Looking through films that contain bromine for the target electron affinity

Task: among 10 films that contain bromine, locate one whose electron affinity lies within 0.1 eV of 1.6 eV. Each candidate gets its own HSE06@PBE calculation in GPAW. We take structures that were relaxed beforehand with PBEsol, not with the method of these calculations.

The band gaps of the candidates come from earlier calculations and are listed below.

```
candidate,crystal structure,film,band gap (eV)
Mg3H2Br2Cl2(100),–,"7 Å, Br at the surface",5.4
Ca2SbBr(11-20),P-6m2,5.3 Å,2.1
CsRbSiI5Br(010),Imm2,11.9 Å,1.1
Cs3I2Br(110),P4/mmm,9.4 Å,4.5
Ag2IBr(11-20),R3m,4.5 Å,3.2
K2BrCl(11-20),R-3m,9.0 Å,5.2
Na5Br2Cl3(100),C2/m,13.6 Å,5.6
Zr3Si3Br2N6F4(010),–,"7 Å, Br at the surface",4.3
Si3Br(0001),–,"10 Å, H-capped, Br at the surface",1.3
KBrO4(001),I4_1/a,13.0 Å,5.2
```

Earlier results for films that contain bromine show that those with a larger band gap mostly have a smaller electron affinity. This guides the choice of candidates.

1. We start with Ag2IBr(11-20) and get 3.1 eV.
2. We need a lower value and turn to Mg3H2Br2Cl2(100), with a larger band gap of 5.4 eV. It returns 2.7 eV.
3. Too high. We pick Na5Br2Cl3(100) with a larger band gap of 5.6 eV and obtain 1.7 eV.

The result meets the target of 1.6 eV, so this crystal is the answer.